## Tuning the mean nearest-neighbour distance of Si2Ge (I-4m2) by biaxial strain in the (001) plane

The question is at which biaxial strain in the (001) plane the mean nearest-neighbour distance of Si2Ge (I-4m2) reaches 2.3726 Å, within 0.0008 Å. I answer it with Tersoff calculations in LAMMPS. My calculations are restricted to the settings -1, -0.5, 0, +0.5 and +1 %, so I cannot evaluate any value in between.

My first calculation is at 0 %, with a result of 2.3773 Å. So far the value is too high. It is known that stretching a crystal usually moves its atoms apart. I therefore choose −1 % as the next setting and obtain 2.3689 Å. Drawing a straight line through the last two runs puts the target at roughly −0.56 %. I take −0.5 %, the nearest available, and get 2.3730 Å. That meets the target of 2.3726 Å within the tolerance, and the search ends after three runs.